### Determination of the strain along [0001] under uniaxial stress at which ZnPbSeS (P3m1) attains a specified density

At which strain along [0001] under uniaxial stress does the density of ZnPbSeS (P3m1) come to 6.69 g/cm³, to within 0.02 g/cm³? This is answered here by rev-vdW-DF2 calculations using VASP 6.6.1. Only the settings -3, -1.5, 0, +1.5 and +3 % can be used for runs.

The search is begun at 0 %, where 6.51 g/cm³ is found.
The current value being too low, the next setting is taken on the side indicated by the fact that stretching a crystal usually lowers its density. At -1.5 %, 6.60 g/cm³ is found.
From a straight line through the two latest points, the target is expected at about -3.0 %. A run at -3 %, the nearest possible setting, gives 6.70 g/cm³.
With this result inside the tolerance, the search is complete after three runs.